At what biaxial strain in the (010) plane does La5YO9 (Cm) reach a volume per atom of 15.254 Å³, to within 0.030 Å³? Calculations with PBEsol in SIESTA 5.4.2 answer this. The set of possible runs is fixed: -3.6, -2.4, -1.2 and 0 %.

We start at 0 %, which gives 15.652 Å³. So far the result is too high, and we know that stretching a crystal usually gives it more volume. That points to -2.4 % as the next setting. It gives 15.269 Å³. That is close enough to the target of 15.254 Å³, and the search stops after two runs.